**Which of the crystals of space group P2_1/m meets the minimum direct gap requirement**

This memo describes a search among 8 crystals of space group P2_1/m for a crystal whose minimum direct gap is 1.018 eV, within 0.030 eV. Each candidate is calculated in turn with LDA in FLEUR MaX-R8.1. The structures used here come from an earlier relaxation with rev-vdW-DF2.

The table below lists the mean atomic mass of each candidate, which is already known.

```
candidate	mean atomic mass (u)
GeSnS2	63.9
SnPbO2	89.5
CdSnO2	65.8
Mo2Te3Se	108.9
PtSnSe4	104.9
GeSnSe2	87.3
HfPtSe4	114.9
Ge2SeS	64.1
```

For crystals of space group P2_1/m, earlier results indicate that the minimum direct gap is mostly smaller where the mean atomic mass is higher. The choice of candidates follows this trend.

1. The first candidate is GeSnSe2, and its minimum direct gap comes out at 0.716 eV.
2. The result is below the target. We therefore move to a crystal with a lower mean atomic mass, namely Ge2SeS (64.1 u), which gives 1.013 eV.

That value is close enough to 1.018 eV, so this crystal is the one sought, found after two runs.